We want the pressure at which Sr2TiNbO6 (P4/mmm) has a mean nearest-neighbour distance of 2.1310 Å, give or take 0.0010 Å, and find it with MACE-MPA-0 in MACE. The runs are restricted to 0, 2, 4 and 8 GPa. No other settings can be used.

At 8 GPa, the first value obtained is 2.1167 Å. The value so far is too low. Since pressure usually brings the atoms closer together, the next run moves to 4 GPa, which gives 2.1305 Å. That is close enough to the target of 2.1310 Å, and the search stops after two runs.